Crystals of space group P2 that contain oxygen: finding a crystal by its maximum zone-centre phonon frequency without LO shift

Here the target is a maximum zone-centre phonon frequency without LO shift of 945 cm⁻¹, within 20 cm⁻¹. There are 15 crystals of space group P2 that contain oxygen to choose from. We work through them one at a time with MACE-MPA-0 in MACE.

From earlier calculations we have the mean nearest-neighbour distance of all candidates. The table lists them.

```
candidate  mean nearest-neighbour distance (Å)
ZnCdW2O8                                  1.94
ZrSiGeO6                                  1.71
ZrHf2NbO8                                 2.07
TiSiGeO6                                  1.69
LuTa2AlO8                                 1.95
Zr3HfO8                                   2.06
HfSiSnO6                                  1.77
YScTa2O8                                  1.98
ZrHfNb2O8                                 2.02
WSiGeO6                                   1.71
NbSiO4                                    1.71
ScNb2InO8                                 1.97
HfSiGeO6                                  1.70
Hf2TiVO8                                  1.96
Ba2ZnHgO4                                 2.16
```

Earlier work on crystals of space group P2 that contain oxygen helps here. In those crystals, the maximum zone-centre phonon frequency without LO shift mostly falls as the mean nearest-neighbour distance rises. So we pick candidates accordingly. Start with ScNb2InO8. The calculated maximum zone-centre phonon frequency without LO shift is 775 cm⁻¹. That is too low. So we pick a crystal with a smaller mean nearest-neighbour distance: HfSiSnO6, whose mean nearest-neighbour distance is 1.77 Å. It gives 957 cm⁻¹. That is the crystal we wanted. It took two runs.